# Looking through crystals of space group R3m for the right maximum zone-centre phonon frequency without LO shift

Here is how I searched 12 crystals of space group R3m for a maximum zone-centre phonon frequency without LO shift of 444 cm⁻¹, to within 20 cm⁻¹. Each candidate was calculated separately with PBEsol in VASP. The table below lists the volume per atom of each candidate, which I took from earlier calculations.

```
candidate    volume per atom (Å³)
Ga4InSbAs4                 24.992
TiMoN                      11.955
GaBN2                       8.560
Sc2AlInN4                  10.833
VWN                        11.131
Al3Ga2As3P2                21.797
SrZrO2                     18.747
CdSnAsP                    26.679
Sc3AlInN5                  10.902
Zn3Be2TeS4                 18.780
Al3GaInSb5                 30.204
GeSn3S4                    23.263
```

The choice was guided by earlier results on crystals of space group R3m: those with a larger volume per atom mostly have a lower maximum zone-centre phonon frequency without LO shift. I started with Sc3AlInN5, whose maximum zone-centre phonon frequency without LO shift came out at 678 cm⁻¹. That was too high. I tried SrZrO2 next, with a volume per atom of 18.747 Å³, which is larger, and found 536 cm⁻¹. The last two points, on a straight line, suggest a volume per atom of about 23.830 Å³. Among those left, GeSn3S4 is nearest with 23.263 Å³. It came out at 214 cm⁻¹. From a linear estimate based on the last two results, the target should be near a volume per atom of 20.037 Å³. The closest remaining candidate is Zn3Be2TeS4, at 18.780 Å³, which gave 621 cm⁻¹. Following a straight line through the last two results, the target lies at a volume per atom of about 20.730 Å³. The nearest crystal left is Al3Ga2As3P2 (21.797 Å³), and its result was 442 cm⁻¹. That makes this the crystal I was after, matching 444 cm⁻¹ closely enough.